## Adjusting strain along [1-100] under uniaxial stress to reach a target density for SiGe3O8 (R-3)

The question is which strain along [1-100] under uniaxial stress brings the density of SiGe3O8 (R-3) to 6.136 g/cm³, within 0.005 g/cm³. It is answered by PBEsol calculations carried out with GPAW. Runs are available at -1.6, -0.8, 0, +0.8 and +1.6 % and at no intermediate or further settings.

The first calculation is done at 0 % and gives 6.159 g/cm³. It is known that stretching a crystal usually lowers its density. With the current value too high, this points to +1.6 % as the next setting. The run gave 6.107 g/cm³. A linear estimate from the last two results gives about +0.71 %. The closest setting that can be used is +0.8 %, and it gives 6.133 g/cm³. This is within the tolerance, so the search ends after three runs.